**Tuning the volume per atom of ZrSi2GeO8 (C2/m) by pressure**

The question here concerns ZrSi2GeO8 (C2/m): for what pressure is its volume per atom equal to 9.28 Å³, within 0.01 Å³? I address it with r2SCAN, as implemented in VASP. Calculations are available only at the following settings: 0, 2, 4, 6 and 8 GPa.

A first calculation at 6 GPa yields 9.19 Å³. The value so far is too low. Since pressure lowers the volume per atom, I move to 4 GPa, which gives 9.25 Å³. Since the last change brought the value closer but not close enough, I went further, to 2 GPa, where the result is 9.32 Å³. Between 2 GPa and 4 GPa, which are adjacent among the available settings, the result passes through 9.28 Å³, but neither setting gives a value within the tolerance. I therefore report 4 GPa as the closest, with 9.25 Å³. Linear interpolation places the target at about 3.1 GPa.